For SiO2 (C222_1), the strain along [010] under uniaxial stress is adjusted until the calculated density lies within 0.004 g/cm³ of 2.063 g/cm³. All runs use PET-OMat-S in UPET. Runs can be performed at 0, +1.5, +3 and +4.5 %, and at no other setting.

At +1.5 % the calculation yields 2.097 g/cm³. Present result: too high. Relevant relation: stretching a crystal usually lowers its density. Next setting: +4.5 %. Result at +4.5 %: 2.046 g/cm³. The linear estimate based on the last two runs is +3.5 %. At +3 %, the nearest setting available, the result is 2.060 g/cm³. With this result the target of 2.063 g/cm³ is reached within the tolerance, and the search stops.